**The biaxial strain in the (100) plane that gives Hf2SiSnO8 (I-4m2) a chosen density**

The target is a density of 7.10 g/cm³ for Hf2SiSnO8 (I-4m2), within 0.02 g/cm³. The setting to vary is biaxial strain in the (100) plane. Each run uses MACE-MPA-0+D3(BJ) in MACE 0.3.16. The settings at which a calculation may be performed are restricted to 0, +1.5, +3 and +4.5 %.

The search begins at 0 %. There the value is 7.22 g/cm³. So far the result was too high. It is known that stretching a crystal usually lowers its density. That pointed to +1.5 % as the next setting. The run gave 7.10 g/cm³. At +1.5 % the value is 7.10 g/cm³. That is within the tolerance. The search is done after two runs.